Selection of a crystal with a target effective electron mass from crystals that contain gallium

From a set of 10 crystals that contain gallium, a crystal with an effective electron mass of 0.140 mₑ, allowing a deviation of 0.010 mₑ, is to be found. Each candidate is calculated individually in VASP at the mBEEF level. Earlier calculations provide the band gap for each candidate. These values are collected below.

<table>
<tr><th>candidate</th><th>structure</th><th>band gap (eV)</th></tr>
<tr><td>LiGaSeS</td><td>I2_12_12_1</td><td>3.3</td></tr>
<tr><td>LiGaSe2</td><td>I-42d</td><td>2.8</td></tr>
<tr><td>Ga2GeSe</td><td>I-42d</td><td>0.7</td></tr>
<tr><td>GaAg2BS4</td><td>I-4</td><td>2.2</td></tr>
<tr><td>Al2GaSbP2</td><td>Imm2</td><td>1.2</td></tr>
<tr><td>Ga2GeS</td><td>I-42d</td><td>1.1</td></tr>
<tr><td>Al2GaP2N</td><td>Imm2</td><td>1.2</td></tr>
<tr><td>LiGaSnS4</td><td>I-4</td><td>2.8</td></tr>
<tr><td>GaAg2BSe4</td><td>I-4</td><td>1.3</td></tr>
<tr><td>GaAg2BSe2S2</td><td>C2</td><td>1.8</td></tr>
</table>

Earlier results for crystals that contain gallium show that those with a larger band gap mostly have a larger effective electron mass. This is used to guide the choice of candidates. The first candidate is LiGaSeS, for which an effective electron mass of 0.382 mₑ is obtained. This result is above the target, so a crystal with a smaller band gap is taken next: GaAg2BSe2S2, whose band gap is 1.8 eV. It gives 0.182 mₑ. A linear estimate from the last two results places the target near a band gap of 1.5 eV. The closest remaining candidate is GaAg2BSe4, at 1.3 eV, which yields 0.135 mₑ. This crystal is therefore accepted as the one looked for, and the search is concluded.